We want to find the pressure at which SiO2 (P3_221) has an isotopically pure lattice thermal conductivity at 300 K of 14.5 W/(m K), give or take 0.5 W/(m K). The runs use r2SCAN in the unnamed code. We can run the calculation at 0, 4, 8 and 12 GPa, and at no other setting.

The first run, at 0 GPa, gives 7.1 W/(m K). Since the first run, at the very edge of the range, fell short of the target, the search could only move one way. The run at 8 GPa followed and returned 14.8 W/(m K). This meets the target of 14.5 W/(m K) within the tolerance, so no further runs are needed.